Target: a density of 8.779 g/cm³ (tolerance 0.006 g/cm³) for MnCoNi6 (P4/mmm), to be reached by adjusting the strain along [110] under uniaxial stress. Method PET-OMat-S, code UPET. The available settings are -3, -2, -1 and 0 %, and runs at any other setting are not possible.

Run 1, at -3 %: 8.866 g/cm³. Because stretching a crystal usually lowers its density, a value that is too high calls for a move toward -2 %. That run gives 8.821 g/cm³. The last two results, joined by a straight line, reach the target at about -1.1 %. At -1 %, the nearest available setting, the result is 8.777 g/cm³. This is within the tolerance, and the search ends after three runs.